The aim of this search is a bulk modulus of 158.43 GPa within 4.00 GPa among 11 crystals of four elements. The bulk modulus of each candidate was calculated individually with SevenNet-l3i5 in SevenNet. Earlier calculations provide the volume per atom for each candidate, as listed in the following table.

```
candidate            volume per atom (Å³)
Hf2SiGeO8 (Cmmm)                    10.76
La2MnSiO6 (P-1)                     12.00
Sr2Ca2Al6O13 (Fmm2)                 15.92
SnPbSeO2 (P4/mmm)                   18.85
Zn4TeSe2S (P-42m)                   24.17
ZrHfPb2O6 (P4/mmm)                  14.63
CoNi2IrSi8 (P2/m)                   13.71
SrHf2SnO6 (P4/mmm)                  14.21
Sr2TiGeO6 (Fm-3m)                   11.82
CuAg2PtSn2 (Immm)                   19.35
AlBBiAs (P3m1)                      22.71
```

Among crystals of four elements, a larger volume per atom has mostly gone with a lower bulk modulus in earlier results, and I chose candidates accordingly.

For the first candidate, CoNi2IrSi8, the calculation gives 150.76 GPa. To raise the result, I turned to La2MnSiO6, which has a smaller volume per atom of 12.00 Å³. Its result is 158.20 GPa. With this result, the crystal meets the target value 158.43 GPa, and no further candidates were needed.